This search goes through 9 point defects in crystals that contain carbon, calculating one substitution energy at a time with PBEsol in GPAW 26.7.0, until one comes within 0.080 eV of 1.207 eV.

The table below collects the change in volume per atom of the candidates, taken from earlier calculations.

```
candidate  crystal structure                                                                defect  change in volume (%)
Si7Ge6C                   R3                                            Al-doped, cell of 28 atoms                  0.64
TaC                rock salt                                            Mo-doped, cell of 32 atoms                 -0.45
TiSi3C4                P-4m2                                            Sc-doped, cell of 32 atoms                  1.24
Ge3C                    P3m1                                            Si-doped, cell of 32 atoms                 -0.45
NbSiC2                P6_3mc                                            Al-doped, cell of 32 atoms                  0.83
Al4C3                   R-3m  As-doped, +1.5% biaxial strain in the (0001) plane, cell of 28 atoms                  2.75
SiGe5C6                 P31m                                             P-doped, cell of 36 atoms                  3.32
Si4SnC5                 P3m1                                            In-doped, cell of 40 atoms                 -0.21
ScTaC2                  R-3m                                             W-doped, cell of 28 atoms                 -0.76
```

We can narrow the search with a trend seen in earlier results for point defects in crystals that contain carbon: those with a larger change in volume per atom mostly also have a higher substitution energy.

We begin with Al-doped NbSiC2. Its substitution energy comes out as -0.047 eV. The value lies below the target. We therefore choose a crystal with a larger change in volume per atom, namely As-doped Al4C3 (2.75 %), which gives 2.590 eV. Since the result is above the target, we look for a smaller change in volume per atom. Sc-doped TiSi3C4, at 1.24 %, gives 1.173 eV. Sc-doped TiSi3C4 gives 1.173 eV, close enough to 1.207 eV, and the search is complete.